Screening crystals of space group Pmmm that contain silicon for a target Fermi velocity

Sought is the one among 8 crystals of space group Pmmm that contain silicon whose Fermi velocity equals 4.56 ×10⁵ m/s within 0.06 ×10⁵ m/s. Each candidate is calculated in turn with PBEsol using FLEUR. For each candidate, the table gives the known mean atomic mass.

<table>
<tr><th>candidate</th><th>mean atomic mass (u)</th></tr>
<tr><td>TiPdSi2</td><td>52.6</td></tr>
<tr><td>Ti2SiGe</td><td>49.1</td></tr>
<tr><td>HfCoSi2</td><td>73.4</td></tr>
<tr><td>TiIrSi2</td><td>74.1</td></tr>
<tr><td>ZrTaSi2</td><td>82.1</td></tr>
<tr><td>HfTiSi2</td><td>70.6</td></tr>
<tr><td>HfTaSi2</td><td>103.9</td></tr>
<tr><td>TiPtSi2</td><td>74.8</td></tr>
</table>

Guiding the choice is a trend seen in earlier results for crystals of space group Pmmm that contain silicon: a higher mean atomic mass mostly goes with a higher Fermi velocity.

A first calculation, for Ti2SiGe, yields a Fermi velocity of 3.84 ×10⁵ m/s. Too low. Moving to a higher mean atomic mass, the next choice is HfTiSi2 (70.6 u), which yields 4.63 ×10⁵ m/s. With the value above the target, TiPdSi2 is tried next for its lower mean atomic mass of 52.6 u. The result is 4.53 ×10⁵ m/s. With this crystal found, the search is complete after three runs.